Biaxial strain in the (10-10) plane and the strain normal to the plane of NiPd (WC type)

Calculations with MEAM in LAMMPS 22 Jul 2025 are used to find the biaxial strain in the (10-10) plane at which NiPd (WC type) attains a strain normal to the plane of −1.30 %, to within 0.10 %. Runs can be carried out at -1.5, -0.75, +0.75 and +1.5 %, and at no other setting.

The opening run is made at −0.75 % and gives 0.72 %. Physical reasoning fixes the next step. The present value is too high, and a crystal that is stretched in a plane usually gets thinner across it, so the search continues with +0.75 %, giving −0.68 %. By a linear estimate through the last two points, the target lies at about +1.41 %. The next run therefore uses +1.5 % and gives −1.33 %. This is within the tolerance, and the search ends after three runs.